Share of Zr replaced by Ta as a means of setting the longitudinal speed of sound of Zr6NiGe2 (P-62m)

The question taken up next concerns Zr6NiGe2 (P-62m): which share of Zr replaced by Ta gives it a longitudinal speed of sound of 4.90 km/s, to within 0.02 km/s? It is settled by calculations with PET-OMat-S in UPET. Calculations are available at 33.3, 50, 83.3 and 100 % and at no other settings.

We begin at 33.3 %, where the calculation yields 5.00 km/s. Too high a value from the first run, made at the end of the available range, leaves only one direction open. The next run therefore uses 50 % and gives 4.89 km/s. That is close enough to the target of 4.90 km/s, so no further run is needed. If the runs are interpolated, the setting for exactly 4.90 km/s comes out at about 48.5 %.